**Maximum zone-centre phonon frequency without LO shift among crystals of space group I4/mmm**

The target is a maximum zone-centre phonon frequency without LO shift of 139 cm⁻¹, within 20 cm⁻¹. The candidates are 15 crystals of space group I4/mmm. They are calculated one after the other with PET-MAD-S 1.6 in UPET. For each candidate, the volume per atom is known from earlier calculations. The table shows these values.

```
candidate,volume per atom (Å³)
Mg2Cu5,13.533
Ti2Al12WMo,15.102
Ta3NbC4,11.146
CaCu2,17.930
ZnPb2Te3,31.874
LaCo2Si2,15.969
Ti2AlCu,14.848
BaSn2P2,28.984
K2HgCl2F2,27.386
Cr2Tl,15.354
Zr2NbMo2C5,11.547
MgPb2TeSe2,28.468
SnPb4Te5,34.620
CuAu2Sb2,21.965
SnPb4Se5,29.175
```

The choice is guided by earlier results. For crystals of space group I4/mmm, a larger volume per atom mostly means a lower maximum zone-centre phonon frequency without LO shift.

First comes Zr2NbMo2C5. The calculated maximum zone-centre phonon frequency without LO shift is 660 cm⁻¹.

This is too high. The next candidate should have a larger volume per atom. SnPb4Te5, at 34.620 Å³, gives 115 cm⁻¹.

A straight line through the last two results puts the target at a volume per atom of about 33.604 Å³. Of the remaining candidates, ZnPb2Te3 comes nearest, at 31.874 Å³. It gives 158 cm⁻¹.

Its result lies within the tolerance of the target value, 139 cm⁻¹. This crystal is the one sought.